Using VASP 6.6.1 with rev-vdW-DF2, we search for the pressure at which ReSeS (P6_3mc) reaches a volume per atom of 17.39 Å³, within 0.06 Å³. Calculations are available only at the following settings: 0, 1, 2, 3 and 4 GPa.

The search begins at 0 GPa, where the result is 18.51 Å³. The value so far is too high. Since pressure lowers the volume per atom, the next setting should lie on the side this indicates, so we try 1 GPa. It gives 18.16 Å³. From a straight line through the two most recent results, the target lies at about 3.2 GPa. So the next run is at 3 GPa, the nearest available setting. It gives 17.59 Å³. A straight line through the last two runs reaches the target at about 3.7 GPa. The nearest available setting is 4 GPa, which gives 17.35 Å³. That is close enough to 17.39 Å³, and the search stops after four runs.